The aim is a band gap of 1.136 eV for PbSe (single layer), within 0.020 eV, and the setting to vary is the share of Se replaced by S. Each run is an LDA calculation in PySCF 2.15.1. The crystal structures had been relaxed beforehand with a different method, PBEsol. Runs are possible at 0, 25, 50, 75 and 100 %, and at no other settings.

At 0 % I obtain 1.069 eV.

Since the first run sat at the edge of the range and fell short, I can only move in one direction. I take 50 % and obtain 1.216 eV.

The linear estimate from the last two runs is about 23 %. The nearest setting I can use is 25 %, and there I obtain 1.127 eV.

This is near enough to 1.136 eV, and the search is finished.

The next table gathers the runs described so far, listed in the order I ran them.

| share replaced (%) | band gap (eV) |
|---|---|
| 0 | 1.069 |
| 50 | 1.216 |
| 25 | 1.127 |